At which biaxial strain in the (001) plane does the volume per atom of Y2CdS4 (spinel) come to 25.42 Å³, within 0.01 Å³? Calculations with r2SCAN in the unnamed plane-wave code answer this. Keep in mind that calculations are possible at -0.5, 0, +0.5 and +1 % only.

A first calculation at +0.5 % yields 25.51 Å³. So far the result is too high, and it is known that stretching a crystal usually gives it more volume. The search therefore continues with -0.5 % and obtains 25.32 Å³.

From a linear estimate based on the last two runs, the target lies near +0.03 %. The closest setting we can use is 0 %, giving 25.42 Å³. This result lies within the tolerance, and the search ends here.